The question addressed here is what share of Te replaced by Se gives BiSbTe3 (R3m) a volume per atom of 29.6 Å³, to within 0.3 Å³. Each step is a calculation with LDA, carried out in GPAW. The available settings are limited to 0, 33.3, 66.7 and 100 %.

At 66.7 %, the starting point, the result is 27.8 Å³. Being too low, the first result leaves the direction open. A second run at 100 % returns 26.1 Å³. On a straight-line estimate the target falls at about 31 %, so the next run is at the nearest setting, 33.3 %. It gives 29.5 Å³. That lies close enough to 29.6 Å³, and the search stops after three runs.

The table below lists every run described above, in the order in which they were carried out.

```
share replaced (%)  volume per atom (Å³)
66.7                                27.8
100                                 26.1
33.3                                29.5
```